The search covers 12 films with (100) faces, and ends when a candidate with an ionisation energy of 6.37 eV, within 0.10 eV, is found. Each LDA calculation is done in Quantum ESPRESSO. Previously calculated values of the band gap are as follows for each candidate.

| candidate | crystal structure | film | band gap (eV) |
|---|---|---|---|
| In3AsP2(100) | Imm2 | 6.3 Å | 0.39 |
| Si2GeSn(100) | Pmma | 8.0 Å, H-capped | 0.40 |
| Ga2O3(100) | C2/m | 11.8 Å | 2.37 |
| TaNbO5(100) | Pmn2_1 | 5.7 Å | 2.26 |
| GaCu2BSe4(100) | I-4 | 5.3 Å | 0.53 |
| In5SbAs2P2(100) | I-4m2 | 8.6 Å | 0.64 |
| Ag2Se(100) | Cmcm | 6.8 Å | 0.99 |
| Cd2SeS(100) | Pmn2_1 | 8.3 Å | 1.61 |
| Zr2Hf3O10(100) | – | 9 Å, Zr at the surface | 2.99 |
| BaCuTeF(100) | P4/nmm | 6.5 Å | 0.73 |
| Sc3Ga2N5(100) | C2/m | 13.9 Å | 0.97 |
| YSc5N6(100) | C2/m | 9.6 Å | 0.23 |

In earlier results for films with (100) faces, those with a larger band gap have mostly had a higher ionisation energy. This trend, which holds for films with (100) faces, is used to guide the choice.

GaCu2BSe4(100) is tried first and gives 5.56 eV.

This is too low, so a crystal with a larger band gap is tried next: Sc3Ga2N5(100), whose band gap is 0.97 eV. It gives 5.04 eV.

For Sc3Ga2N5(100) the result moves away from the target, which shows that the band gap does not decide everything. As the result is too low, the search moves to a larger band gap, choosing TaNbO5(100) (2.26 eV). This gives 6.42 eV.

This is the crystal being sought, so the search ends here.